### A worked search: density of states near the Fermi level across films with (100) faces that contain vanadium

We have 11 films with (100) faces that contain vanadium and want one whose density of states near the Fermi level is 1.6 states/eV per atom, give or take 0.1 states/eV per atom. The density of states near the Fermi level is calculated with VASP at the PBE level, one crystal at a time.

Here is the mean nearest-neighbour distance of each candidate, as found in earlier calculations.

| candidate | crystal structure | film | mean nearest-neighbour distance (Å) |
|---|---|---|---|
| NbVO4(100) | Imm2 | 6.0 Å | 1.85 |
| V2SO3(100) | – | 9 Å, S at the surface | 1.92 |
| VWN2(100) | Imm2 | 7.1 Å | 2.06 |
| VCo2NiSi2(100) | Pmn2_1 | 3.6 Å | 2.21 |
| ZrVSi(100) | P4/nmm | 11.1 Å | 2.59 |
| TiVO4(100) | P-42_1m | 4.6 Å | 1.81 |
| TaV(100) | P2_1/m | 8.3 Å | 2.61 |
| V2SeO3(100) | – | 9 Å, Se at the surface | 1.95 |
| TiVSi3Ge(100) | C2 | 6.2 Å | 2.50 |
| VWC(100) | Pmn2_1 | 5.9 Å | 2.00 |
| VWO4(100) | Cmmm | 10.0 Å | 1.91 |

Among films with (100) faces that contain vanadium, a larger mean nearest-neighbour distance has mostly gone with a higher density of states near the Fermi level in earlier results, and this helps us decide what to try next.

The search starts with TiVSi3Ge(100), for which we obtain 0.7 states/eV per atom. Too low. Following the rule of thumb, we move to a larger mean nearest-neighbour distance and try TaV(100) (2.61 Å), which gives 1.6 states/eV per atom. This is within the tolerance, so this crystal is the one we were looking for.